Target: a bulk modulus of 35.02 GPa, within 3.00 GPa, among 10 crystals that contain mercury. Each candidate is calculated separately with PBEsol in the unnamed code. Earlier calculations give the following values of the mean nearest-neighbour distance for the candidates.

```
candidate   structure  mean nearest-neighbour distance (Å)
HgP4           P2_1/c                               2.2456
NaHgP          P6_3mc                               2.6229
Zn2Hg2Te3S       Pmm2                               2.5549
Hg3Te2Se         P3m1                               2.7353
Ca3HgO4        P4/mmm                               2.3541
Al2HgTe4        P-42m                               2.6704
AlCu5Hg2       I4/mmm                               2.5570
Hg5Se2S3        I-4m2                               2.5798
HgCdTe2            Cm                               2.8118
Cd4HgSe5          I-4                               2.6351
```

Earlier results for crystals that contain mercury show that those with a larger mean nearest-neighbour distance mostly have a lower bulk modulus. This guides the choice of candidates.

The first candidate is Hg5Se2S3. Its bulk modulus comes out as 56.57 GPa.

Too high. Moving to a larger mean nearest-neighbour distance, Al2HgTe4 (2.6704 Å) is calculated next and gives 33.67 GPa.

This is within the tolerance of the target, so this crystal is the one sought.